## A wanted volume per atom among crystals that contain germanium

Goal: a volume per atom of 8.3 Å³, with a tolerance of 0.4 Å³. Candidates: 11 crystals that contain germanium. Method: PBE in the unnamed plane-wave code, one crystal per run.

For all candidates, the mean atomic mass is available beforehand:

| candidate | mean atomic mass (u) |
|---|---|
| Zn2SiGeN4 (P2_1) | 35.94 |
| SiGe (Cm) | 50.36 |
| SiGe (NiAs type) | 50.36 |
| AlRu4Ge3 (Im-3m) | 81.14 |
| PtRu3SiGe3 (Pm) | 93.03 |
| Si8GeC7 (Pm) | 23.84 |
| ZnNi2Ge (Heusler) | 63.85 |
| TaSiGe4Pb2 (P-42m) | 114.24 |
| Si2Ge3SnN8 (Pm) | 36.06 |
| Cr3Fe3Ge2 (P-6m2) | 58.60 |
| Si3GeO8 (Cmmm) | 23.74 |

In earlier results on crystals that contain germanium, mean atomic masses and volumes per atom mostly rise together: a higher mean atomic mass, a larger volume per atom. That guides the choice.

1. First up: Zn2SiGeN4. Result: 11.7 Å³.
2. The last result is above the target, so the search moves to a lower mean atomic mass. Si3GeO8, with 23.74 u, gives 8.4 Å³.

This is the crystal that was looked for.